# Finding the biaxial strain in the (001) plane that gives AlGa2As3 (Imm2) the wanted minimum direct gap

We look for the biaxial strain in the (001) plane at which AlGa2As3 (Imm2) has a minimum direct gap of 1.49 eV, within 0.01 eV, and run HSE06@PBE calculations in GPAW 26.7.0 to find it. We take the structures from an earlier relaxation with PBEsol. The workflow accepts only -0.8, 0, +0.8 and +1.6 % as settings, so the answer has to come from this list.

We start at 0 % and get 1.62 eV. The value is too high. With only one run we cannot tell the direction, so a second run at +1.6 % follows and gives 1.36 eV.

A straight line through the last two runs reaches the target at about +0.80 %. The nearest available setting is +0.8 %, which gives 1.49 eV. This lies within the tolerance, so the search stops here after three runs.